## Crystals of space group R3: screening by band gap

This entry searches 13 crystals of space group R3 for a band gap of 5.2 eV, allowing a deviation of 0.2 eV. Each candidate is calculated separately with SCAN in GPAW. These calculations start from structures that had been relaxed with PBE.

As a guide, the table below gives the mean atomic mass, which is known for every candidate:

| candidate | mean atomic mass (u) |
|---|---|
| Al3GaS6 | 34.30 |
| Al3InO6 | 29.18 |
| AlGaIn2Se6 | 80.02 |
| Sc2GaInO6 | 37.04 |
| Mn3FeSi4 | 41.62 |
| Li2TaNbO6 | 38.37 |
| Al2GaInSe6 | 71.23 |
| Sc2AlGaO6 | 28.26 |
| ScAlGaInO6 | 35.25 |
| Al3GaO6 | 24.67 |
| Ga3InO6 | 42.00 |
| GaIn3S6 | 60.65 |
| Al2GaInO6 | 33.45 |

Within crystals of space group R3, earlier calculations show that a smaller band gap mostly accompanies a higher mean atomic mass. Candidates are chosen with this in mind. The first candidate is GaIn3S6, for which the band gap comes out as 0.6 eV. The value lies below the target. The search therefore turns to Al3GaO6, whose mean atomic mass of 24.67 u is lower, and obtains 5.2 eV. This value agrees with the target of 5.2 eV within the tolerance, so this crystal is the one sought.